### Tuning the density of states near the Fermi level of VWN2 (Imm2) through the thickness of a film with (100) faces

Using PBE in VASP 6.6.1, we search for the thickness of a film with (100) faces that gives VWN2 (Imm2) a density of states near the Fermi level of 0.70 states/eV per atom, within 0.02 states/eV per atom. The choice is limited to 4.2, 5.7, 7.1 and 8.5 Å, because runs were possible only at these settings.

Starting at 4.2 Å gives a value of 0.92 states/eV per atom.

With the first run at the limit of the range and its value too high, only the settings on the far side were left to try. 5.7 Å came next and gave 0.70 states/eV per atom. The difference from the target is within the tolerance, and the search was complete after two runs.